Of 9 crystals that contain lutetium, one was sought with a mean nearest-neighbour distance of 2.43 Å, within 0.02 Å. The mean nearest-neighbour distance was calculated candidate by candidate, using SevenNet-l3i5 in SevenNet 0.13.0. The mean atomic mass of each candidate was already known:

```
candidate	mean atomic mass (u)
LuAlO3 (I4/mcm)	50
LaLuZr2O7 (Imma)	55
LuAl2InO6 (R3)	44
Lu2ZrS2N2 (P-6m2)	76
LuYGe2O7 (C2)	47
LuScAl2O6 (P3m1)	37
LuYAl2O6 (P4/mmm)	41
Lu3InN (Pm-3m)	131
LaLuAl2O6 (R32)	46
```

For crystals that contain lutetium, earlier results showed mean atomic mass and mean nearest-neighbour distance rising together: where the mean atomic mass was higher, the mean nearest-neighbour distance was mostly larger as well. The candidates were chosen accordingly.

The search began with LuAlO3. Result: 1.96 Å.

Below target, so the search went to Lu3InN, whose mean atomic mass of 131 u is higher. Result: 2.54 Å.

Above target, so the search went to Lu2ZrS2N2, whose mean atomic mass of 76 u is lower. Result: 2.42 Å.

The value fell within the tolerance, so the search ended with this crystal.